Here we're looking for the biaxial strain in the (111) plane that gives Ga3InSb4 (P-43m) a density of 5.376 g/cm³, within 0.010 g/cm³. The calculations are done with PBE in GPAW. The runs are limited to -2.25, -1.5, -0.75 and 0 %, with nothing in between.

At 0 %, the result is 5.352 g/cm³.

The value so far is too low, and we know that stretching a crystal usually lowers its density. That points us to -0.75 %, which gives 5.410 g/cm³.

No available setting hits the target. The results for -0.75 % and 0 %, which are next to each other, lie on either side of 5.376 g/cm³, but both fall outside the tolerance. The closest is 0 %, with 5.352 g/cm³. Linear interpolation between them gives about -0.31 %.